# Which biaxial strain in the (0001) plane brings the mean nearest-neighbour distance of Sb2S3 (R-3m) to its target value

We have been determining, by calculation with PBE+D3(BJ) in VASP, which biaxial strain in the (0001) plane gives Sb2S3 (R-3m) a mean nearest-neighbour distance of 2.701 Å to within 0.001 Å. The set of settings we were able to run comprises -1, -0.5, 0, +0.5 and +1 % and nothing else.

Our starting point was 0 %, where the calculation gave 2.705 Å.

The value obtained so far was too high, and since stretching a crystal usually moves its atoms apart, the search moved to −0.5 %, which gave 2.701 Å. That is close enough to the target of 2.701 Å, and no further runs were needed.